Out of 8 crystals of the WC type, which one has a Fermi velocity of 3.6 ×10⁵ m/s, to within 0.1 ×10⁵ m/s? I calculated the candidates one by one with TPSS in VASP. For the structures themselves, a relaxation with PBE was done first, and these calculations start from it. The mean atomic mass is already known for every candidate, as listed below.

```
candidate,mean atomic mass (u)
NbC,52.5
NbAs,83.9
PbBi,208.1
CrN,33.0
NbP,61.9
TiC,29.9
VC,31.5
TaC,96.5
```

Among crystals of the WC type, the earlier results show a trend: a higher mean atomic mass mostly comes with a higher Fermi velocity. This tells us where to look.

Starting with NbP, the calculated Fermi velocity is 3.4 ×10⁵ m/s. That falls short, so the next candidate is NbAs, with a higher mean atomic mass of 83.9 u. Its result is 3.4 ×10⁵ m/s. Since the result is too low, I moved to a crystal with a higher mean atomic mass, namely TaC (96.5 u), which gives 3.6 ×10⁵ m/s. That is within tolerance, so this crystal is the answer to the search.